## Searching crystals that contain hydrogen for a target refractive index

Here we go through 12 crystals that contain hydrogen, calculating the refractive index of one at a time with PBE in Quantum ESPRESSO, until one reaches 1.335 within 0.020.

For each candidate the band gap is already known from earlier calculations:

```
candidate         band gap (eV)
H4NF (P6_3mc)               5.9
CaHCl (P4/nmm)              3.9
Rb3NaH4 (Pm-3m)             1.5
Na4HI3 (Pm-3m)              2.9
Na2PtH4 (I4/mmm)            2.1
NaLiPtH4 (I-4m2)            2.2
Na4HCl3 (Pm-3m)             4.1
MgH4Cl2O2 (C2/m)            5.3
NaHF2 (R-3m)                6.8
RbKH2 (P4/mmm)              2.9
AlHO2 (Pmn2_1)              5.7
LiHF2 (R-3m)                8.0
```

In earlier results for crystals that contain hydrogen, a larger band gap usually came with a lower refractive index. The search makes use of this.

Our first choice is Na2PtH4, with a result of 1.860.

Too high, so we pick a larger band gap. For NaHF2, with 6.8 eV, we get 1.304.

A straight line through the last two results puts the target at a band gap of about 6.5 eV. Of the crystals left, H4NF comes nearest, at 5.9 eV, and gives 1.335.

This crystal meets the target of 1.335, so the search stops after three runs.